Which of 13 crystals of space group R3m has a minimum optical phonon frequency of 186.07 cm⁻¹, within 2.00 cm⁻¹? We calculate the minimum optical phonon frequency one candidate at a time with PBEsol in VASP.

The table below lists the mean nearest-neighbour distance for every candidate, taken from earlier calculations.

```
candidate    mean nearest-neighbour distance (Å)
ZnGaPS                                     2.331
Al2In3P5                                   2.443
ZnCd4Te4Se                                 2.704
AlBSb2                                     2.386
AlIn4AsP4                                  2.500
ZnSnO2                                     2.081
AlInP2                                     2.407
GaIn4As4P                                  2.548
CaZn3O4                                    1.990
Tl3SbTe3                                   3.023
Al2CO                                      1.915
Al2Ga3As2P3                                2.383
GaCuTeS                                    2.344
```

We are guided by a trend from earlier results for crystals of space group R3m: a larger mean nearest-neighbour distance mostly comes with a lower minimum optical phonon frequency.

We start with Tl3SbTe3, which gives 18.93 cm⁻¹.

Since the value falls short, we try Al2CO, whose mean nearest-neighbour distance is smaller at 1.915 Å. It gives 185.84 cm⁻¹.

With this result the crystal meets the target of 186.07 cm⁻¹, and we stop after two runs.